## Identification of a crystal with a specified ionisation energy among films with (11-20) faces

Among 13 films with (11-20) faces, the one with an ionisation energy of 4.98 eV, within 0.10 eV, is sought. The ionisation energy is calculated with r2SCAN in the unnamed plane-wave code for one candidate at a time.

The following table lists the band gap of every candidate, as known from earlier calculations.

```
candidate            crystal structure                    film  band gap (eV)
Sr2Au2AsP(11-20)                 P-6m2                   8.8 Å           0.69
HgGeS(11-20)                      P3m1                   7.1 Å           1.36
Sr3Ge2PbCl12(11-20)                  –  8 Å, Ge at the surface           3.59
Ga5As3P2(11-20)                    R3m                   5.9 Å           0.59
ZnAl4As4Se(11-20)                  R3m                   4.0 Å           2.36
MgZnCdP2(11-20)                      –  8 Å, Cd at the surface           0.69
ZnSe(11-20)                   wurtzite                   4.0 Å           3.24
Ga2In3As5(11-20)                   R3m                   6.3 Å           0.69
AlGa2AsP2(11-20)                  P3m1                   5.9 Å           0.70
KHgAs(11-20)                  P6_3/mmc                   4.5 Å           1.39
La2MgMnO6(11-20)                   R-3                   5.5 Å           1.58
Sc2AlInN4(11-20)                  R-3m                   4.7 Å           0.69
Al2GaP3(11-20)                    P3m1                   3.9 Å           2.51
```

For films with (11-20) faces, it is known from earlier results that a larger band gap is mostly accompanied by a higher ionisation energy. This trend is used to select the next candidate. For ZnSe(11-20), the first candidate, the calculated ionisation energy is 6.27 eV. This result is above the target, so a crystal with a smaller band gap is taken next: ZnAl4As4Se(11-20), whose band gap is 2.36 eV. It gives 5.89 eV. A smaller band gap is sought in the next candidate because the last result lies above the target. This leads to KHgAs(11-20), with 1.39 eV, which gives 2.85 eV. A larger band gap is sought in the next candidate because the last result lies below the target. This leads to La2MgMnO6(11-20), with 1.58 eV, which gives 5.85 eV. The search was concluded without a match after four runs. Based on the results obtained and the rule used to guide the search, the sought crystal is expected to have a band gap between 1.39 eV and 1.58 eV, but none of the untried candidates falls within this range. The closest result was obtained for La2MgMnO6(11-20), with 5.85 eV.